# Finding the share of In replaced by Ga that gives InAs (zinc blende) a chosen density

Target: a density of 5.500 g/cm³ for InAs (zinc blende), within 0.010 g/cm³. The setting to vary is the share of In replaced by Ga. All runs use SCAN+rVV10 in VASP. Settings are fixed in advance. They are 0, 25, 50, 75 and 100 %, and runs are possible at these only.

A first calculation at 100 % gives 5.339 g/cm³.

No setting lies past the one used first. That first value was too low. The search can therefore move in one direction only. It moves to 50 %, which gives 5.497 g/cm³. This is within the tolerance. The search ends.